The question here is which thickness of a film with (110) faces brings the density of states near the Fermi level of AlCo (CsCl type) to 0.56 states/eV per atom within 0.04 states/eV per atom. It is answered with PBE calculations in CP2K. The calculations used crystal structures that had been relaxed beforehand with PBEsol. At settings other than 4, 6, 8 and 10 Å, no runs could be done.

Starting at 6 Å gives a value of 0.85 states/eV per atom. The value is too high. Since a single run does not show the direction, a second run follows at 10 Å, giving 0.59 states/eV per atom. The result lies close enough to 0.56 states/eV per atom to count as a match, and the search stopped here.